The goal is a lattice parameter c of 40.35 Å for B3Sb2N5 (R3m), within 0.04 Å, by adjusting the pressure. The runs below were done with PBEsol in VASP 6.6.1. Of all the settings one might want, only 0, 2.5, 5 and 10 GPa can actually be computed.

The first run, at 0 GPa, gives 40.62 Å. Here it helps to recall that pressure usually shortens the lattice parameters. The value is currently too high, so the next run uses 2.5 GPa and gives 40.37 Å. That falls within the tolerance around the target, which ends the search.